To locate the share of I replaced by Cl that brings the lattice parameter c of MgI2 (CdI2 type) to 6.8652 Å (tolerance 0.0100 Å), we carried out a series of r2SCAN+D3(BJ) calculations with GPAW 26.7.0. Calculations are available only at the following settings: 0, 16.7, 83.3 and 100 %.

The first run, at 83.3 %, gives 6.2492 Å. As the result lies below the target and a single run does not indicate which way to proceed, we tried 100 %, which gives 5.7823 Å.

Since the last step increased the deviation, we turned to the other side, at 16.7 %, which gives 6.8676 Å. This agrees with the target of 6.8652 Å within the tolerance, and the search ends after three runs. By interpolation, the setting that would give exactly 6.8652 Å is estimated at about 17.0 %.